# Which of the crystals that contain zirconium has the wanted volume per atom

The aim is to find, among 14 crystals that contain zirconium, one with a volume per atom of 25.77 Å³, within 0.60 Å³. Candidates are calculated one at a time with GFN1-xTB in tblite. The mean atomic mass of each candidate is already known and is listed below.

```
candidate,structure,mean atomic mass (u)
ZrV3C4,Pm-3m,36.5
ZrSi5N8,F-43m,24.6
ZrSi4GeN8,Pm,27.7
ZrTi7N8,P2/m,33.6
ZrHfSi4N8,Pm,35.3
ZrTi3Se8,C222,72.2
ZrTa2Si9C12,P31m,35.4
Zr3HfSe7S,C2,86.4
Zr4CuAuSe8,F-43m,89.8
ZrV4N5,I4/mmm,36.5
ZrTi3S8,C222,40.9
Zr2HfNbS8,C222,59.2
ZrSi5C6,R3,25.3
Zr3HfS8,P1,59.1
```

For crystals that contain zirconium, earlier results indicate that the volume per atom is mostly larger where the mean atomic mass is higher, which informs the choice of candidate.

First, ZrTi3S8 is calculated, giving 20.53 Å³. Since the result is too low, Zr3HfS8 is chosen for its higher mean atomic mass (59.1 u). It gives 21.18 Å³. ZrTi3Se8 follows, as its mean atomic mass of 72.2 u is higher and the last result was too low. The result is 22.85 Å³. Too low. Next comes Zr3HfSe7S, whose mean atomic mass is higher at 86.4 u, and it gives 25.93 Å³. With the target of 25.77 Å³ met within the tolerance, this crystal is the one that was looked for.